Among 12 crystals that contain gallium, we seek one whose minimum direct gap equals 0.9 eV within 0.1 eV, evaluating the candidates one after another with HSE06@PBE in GPAW. The calculations start from structures that had already been relaxed with r2SCAN.

For each candidate, the mean atomic mass is already available, as shown in the following table.

```
candidate,mean atomic mass (u)
Ga3InAs2P2 (Cm),66.97
Ga2HgTe4 (I-4),121.49
Al2Ga2InN5 (Cm),37.83
Al6GaAs6N (Cm),49.65
Al2Ga2InAs5 (Cm),68.28
AlGa2In2As5 (Cm),77.07
Al3Ga2In3N8 (Pm),42.31
Al2Ga2InP5 (Cm),46.31
GaAgHg2S4 (Pmn2_1),88.38
Ga7BN8 (Pm),38.18
K2GaBO4 (F-43m),27.84
Ga2In2AsP3 (Pm),67.12
```

For crystals that contain gallium, earlier results indicate that the minimum direct gap is mostly smaller where the mean atomic mass is higher, and the search made use of this.

The search starts with Ga3InAs2P2, for which the minimum direct gap is 1.5 eV. This is too high, so a crystal with a higher mean atomic mass comes next: AlGa2In2As5, whose mean atomic mass is 77.07 u. It gives 0.9 eV. With 0.9 eV, AlGa2In2As5 meets the target of 0.9 eV, and the search ends after two runs.